Locating a desired band gap among films that contain strontium

We screened 11 films that contain strontium for a band gap of 1.669 eV, within 0.100 eV, by calculating one candidate at a time with r2SCAN+D3(BJ) in the unnamed plane-wave code.

The mean nearest-neighbour distance of each candidate, known from earlier calculations, is listed below.

| candidate | crystal structure | film | mean nearest-neighbour distance (Å) |
|---|---|---|---|
| Sr2Cu3O5(100) | Cmmm | 7.8 Å | 1.9937 |
| SrO2(100) | Cmcm | 7.7 Å | 1.8196 |
| SrSi2(001) | P4_132 | 6.6 Å | 2.6233 |
| Sr2SnO4(110) | Cmce | 10.4 Å | 2.1357 |
| SrCaSbI(110) | P4/mmm | 16.5 Å | 3.1832 |
| Sr2N(11-20) | R-3m | 7.6 Å | 2.3741 |
| Sr2HfSnO6(100) | I4/m | 11.3 Å | 2.1144 |
| SrCaO4(100) | I422 | 12.1 Å | 1.8222 |
| RbSrCO3F(11-20) | P-6m2 | 5.3 Å | 1.8382 |
| Sr5TeSe4(001) | I4/m | 9.4 Å | 3.1029 |
| SrAgBiSe3(010) | P2_1/m | 8.4 Å | 2.7242 |

Earlier results for films that contain strontium showed that those with a larger mean nearest-neighbour distance mostly had a smaller band gap. This trend guided the choice of candidates.

We began with SrCaSbI(110), which gave 0.585 eV.

To raise the result, we selected SrAgBiSe3(010), whose mean nearest-neighbour distance of 2.7242 Å was smaller, and obtained 1.634 eV.

This value fell within the tolerance, so the crystal was accepted and the search was concluded.